# Screening crystals of two elements by minimum direct gap

Which of 16 crystals of two elements has a minimum direct gap of 8.610 eV, within 0.300 eV? The minimum direct gap is calculated with G0W0@PBE in VASP 6.6.1, one candidate at a time. The geometries come from a prior relaxation with LDA.

Known values of mean atomic mass for all candidates:

| candidate | mean atomic mass (u) |
|---|---|
| SiO2 (rutile) | 20 |
| PbF2 (fluorite) | 82 |
| BN (wurtzite) | 12 |
| BSb (zinc blende) | 66 |
| GeO2 (P3_221) | 35 |
| CdTe (wurtzite) | 120 |
| AlSb (zinc blende) | 74 |
| Si3Sn (P-4m2) | 51 |
| MgO (Pm-3n) | 20 |
| SnF2 (fluorite) | 52 |
| RbBr (CsCl type) | 83 |
| HfO2 (P4_2/nmc) | 70 |
| GeTe (R3m) | 100 |
| CaSe (rock salt) | 60 |
| PbS (rock salt) | 120 |
| MgO (P6_3/mmc) | 20 |

Among crystals of two elements, a higher mean atomic mass has mostly gone with a smaller minimum direct gap in earlier results, and the search uses this as a guide. The first candidate is CaSe, with a minimum direct gap of 4.594 eV. To bring the value up, BN is chosen for its lower mean atomic mass of 12 u. It yields 10.334 eV. Above target, so the search moves to GeO2, with a higher mean atomic mass (35 u), and obtains 5.909 eV. Below target, so the search moves to SiO2, with a lower mean atomic mass (20 u), and obtains 8.528 eV. This value matches the target of 8.610 eV within the tolerance, so the search ends with this crystal.